A search of films that contain palladium for a given work function

Which of 8 films that contain palladium reaches a work function of 4.45 eV, within 0.04 eV? Candidates are calculated one after another with r2SCAN+D3(BJ)-ATM in the unnamed plane-wave code.

The mean nearest-neighbour distance of each candidate is known from earlier calculations and is listed below.

```json
[
  {"candidate": "Pd3PtTe4(10-10)", "crystal structure": "–", "film": "7 Å, Te at the surface", "mean nearest-neighbour distance (Å)": 2.72},
  {"candidate": "ZrPd7As2(100)", "crystal structure": "I4/mmm", "film": "4.0 Å", "mean nearest-neighbour distance (Å)": 2.52},
  {"candidate": "PdPt(101)", "crystal structure": "P4/mmm", "film": "11.2 Å", "mean nearest-neighbour distance (Å)": 2.74},
  {"candidate": "PdPt2(110)", "crystal structure": "I4/mmm", "film": "7.8 Å", "mean nearest-neighbour distance (Å)": 2.72},
  {"candidate": "CuPd3Sn4(10-10)", "crystal structure": "P-3m1", "film": "7.1 Å", "mean nearest-neighbour distance (Å)": 2.62},
  {"candidate": "Pd3PtTe2Se2(10-10)", "crystal structure": "–", "film": "7 Å, Se at the surface", "mean nearest-neighbour distance (Å)": 2.67},
  {"candidate": "Pd4Mo(10-11)", "crystal structure": "R-3m", "film": "4.7 Å", "mean nearest-neighbour distance (Å)": 2.59},
  {"candidate": "PdGe(001)", "crystal structure": "Pnma", "film": "6.2 Å", "mean nearest-neighbour distance (Å)": 2.48}
]
```

The choice is guided by earlier results for films that contain palladium: where the mean nearest-neighbour distance is larger, the work function is mostly larger as well.

The first candidate is PdPt2(110), with a work function of 5.46 eV.

To bring the value down, ZrPd7As2(100) (mean nearest-neighbour distance 2.52 Å, so smaller) is tried: 4.59 eV.

A straight line through the last two results puts the target at a mean nearest-neighbour distance of about 2.49 Å. Closest among those left is PdGe(001) (2.48 Å), which gives 4.44 eV.

With this result inside the tolerance, this crystal is the answer. The search ends.